The search covers 13 crystals that contain silicon and seeks a Debye temperature of 327 K, within 10 K. The Debye temperature of each candidate is calculated separately with SevenNet-l3i5 in SevenNet. Earlier calculations provide the mean nearest-neighbour distance for all candidates. These values are collected below.

| candidate | mean nearest-neighbour distance (Å) |
|---|---|
| FeRuSiP (Pm) | 2.3095 |
| ScGaSi2O7 (C2) | 1.7136 |
| Si3GeC2 (Cm) | 1.9788 |
| RuSi (P2_13) | 2.3888 |
| Si3Sn (P-4m2) | 2.4529 |
| NiSi2 (fluorite) | 2.3535 |
| AlW6Si (Pm-3) | 2.5538 |
| BaCa4Si3 (P4/mmm) | 2.9904 |
| ZrNbSiC (R3m) | 2.3654 |
| ZrSiN2O (Cc) | 1.7429 |
| Ni3IrSi3Ge (Pm) | 2.3350 |
| Co2RuSi6 (P-3m1) | 2.2956 |
| Ti4Ni4Si3Ge (Pm) | 2.4103 |

For crystals that contain silicon, earlier results indicate that the mean nearest-neighbour distance and the Debye temperature mostly move in opposite directions: a larger mean nearest-neighbour distance tends to accompany a smaller value of Debye temperature. The choice of candidates follows this.

The search starts with FeRuSiP, whose Debye temperature comes out as 496 K.

The result lies above the target. The search therefore moves to BaCa4Si3, whose mean nearest-neighbour distance is larger at 2.9904 Å, and obtains 286 K.

This result is too low, so the next candidate has a smaller mean nearest-neighbour distance: AlW6Si, with 2.5538 Å. It gives 303 K.

The result lies below the target. The search therefore moves to Ti4Ni4Si3Ge, whose mean nearest-neighbour distance is smaller at 2.4103 Å, and obtains 459 K.

The last two results, joined by a straight line, point to a mean nearest-neighbour distance of about 2.5317 Å. Si3Sn, with 2.4529 Å, is the closest remaining candidate and gives 353 K.

After five runs, the search is closed without a result. The rule used to guide it, combined with the values found, requires a mean nearest-neighbour distance between 2.4529 Å and 2.5538 Å, and none of the candidates not yet tried lies in that range. Of the crystals computed, AlW6Si came closest, with 303 K.